# The minimum direct gap of crystals that contain zirconium: locating a crystal with a wanted value

The question is which of 12 crystals that contain zirconium has a minimum direct gap of 1.83 eV, within 0.07 eV. It is answered by calculating the minimum direct gap of the candidates one by one, with PBE+D3(BJ) in GPAW. Before the search is started, the known values of formation energy for the candidates are listed, taken from earlier calculations.

| candidate | structure | formation energy (eV/atom) |
|---|---|---|
| Zr3HfSe7S | P3m1 | -1.39 |
| ZrPtS4 | P3m1 | -1.06 |
| ZrBrN | Pmmn | -1.79 |
| ZrSn2Se5S | P3m1 | -0.75 |
| ZrTiN2Cl2 | P2/m | -1.76 |
| ZrHf3N4Cl4 | Cm | -1.94 |
| ZrSn4Se10 | P-3m1 | -0.57 |
| ZrS2 | P4_2/nmc | -1.52 |
| ZrSb2H2O6 | P-3m1 | -1.39 |
| ZrSn3S8 | P2/m | -0.80 |
| ZrHfSn3Se5S5 | P3m1 | -0.89 |
| ZrHf2Ti2S10 | C2 | -1.57 |

Earlier results for crystals that contain zirconium show that those with a higher formation energy mostly have a smaller minimum direct gap. This is used to guide the choice of the next candidate.

The first candidate is ZrHfSn3Se5S5, for which a minimum direct gap of 0.81 eV is obtained. A lower formation energy should bring the value up, so ZrS2 is chosen, with -1.52 eV/atom. Its result is 0.87 eV. The result lies below the target. For this reason ZrHf3N4Cl4 is taken next, as its formation energy is lower (-1.94 eV/atom). A value of 2.40 eV is obtained. A straight line through the last two results puts the target at a formation energy of about -1.78 eV/atom. Of the remaining candidates, ZrBrN comes nearest, with -1.79 eV/atom, and gives 1.81 eV. With this crystal the target is reached, so no further candidates need to be calculated.